### Search over biaxial strain in the (001) plane for a chosen density of Si3GeC4 (Cm)

Calculations with PET-MAD-S 1.6 in UPET were used to find at which biaxial strain in the (001) plane the density of Si3GeC4 (Cm) came to 3.697 g/cm³, within 0.010 g/cm³. At no setting other than -2, -1, 0, +1 and +2 % was a run possible.

A first calculation at 0 % yielded 3.810 g/cm³. The value so far was too high. Since stretching a crystal usually lowers its density, the next run used +1 %, which gave 3.755 g/cm³.

The straight line through the two most recent results crossed the target near +2.1 %. At +2 %, the nearest available setting, the result was 3.698 g/cm³. This lay within the tolerance, and no further settings were tried.

The table below gives every run described above, in the order of execution.

| strain (%) | density (g/cm³) |
|---|---|
| 0 | 3.810 |
| 1 | 3.755 |
| 2 | 3.698 |